We looked for an electron affinity of 3.8 eV, within 0.1 eV, among 10 films that contain gallium. One candidate at a time was calculated with PBEsol in Quantum ESPRESSO 7.5. For each candidate, the band gap has been calculated previously. The values are collected below.

| candidate | crystal structure | film | band gap (eV) |
|---|---|---|---|
| GaAgTe2(110) | I-42d | 8.9 Å | 1.2 |
| ScAl2GaO6(10-10) | P-3m1 | 8.2 Å | 2.4 |
| InGaZnO4(11-20) | R3m | 6.6 Å | 1.6 |
| GaIn4As4P(100) | I-4m2 | 6.3 Å | 0.2 |
| ScGaO3(001) | Pnma | 5.0 Å | 3.0 |
| GaInSbN(11-20) | P3m1 | 7.7 Å | 0.2 |
| Ga3NO3(0001) | P6_3/m | 7.8 Å | 0.7 |
| GaAlSb2(11-20) | R3m | 4.3 Å | 1.2 |
| Al2Ga3Sb4As(100) | Imm2 | 4.3 Å | 0.8 |
| Y2AlGaN4(010) | Cm | 8.7 Å | 1.4 |

Earlier results for films that contain gallium show that those with a larger band gap mostly have a smaller electron affinity. This trend guides the choice of candidates. The first candidate was Al2Ga3Sb4As(100), with an electron affinity of 4.2 eV. With the result above the target, we turned to GaAgTe2(110), whose band gap of 1.2 eV is larger. It yielded 4.0 eV. A linear estimate from the last two results places the target near a band gap of 1.6 eV. The closest remaining candidate is InGaZnO4(11-20) (1.6 eV), which gave 4.8 eV. For InGaZnO4(11-20), the result went in the wrong direction. The band gap alone therefore does not settle the outcome. To lower the result, the next candidate needed a larger band gap. ScGaO3(001), with 3.0 eV, gave 3.6 eV. To raise the result, the next candidate needed a smaller band gap. ScAl2GaO6(10-10), with 2.4 eV, gave 3.8 eV. It is therefore the crystal that was looked for. The search required five runs.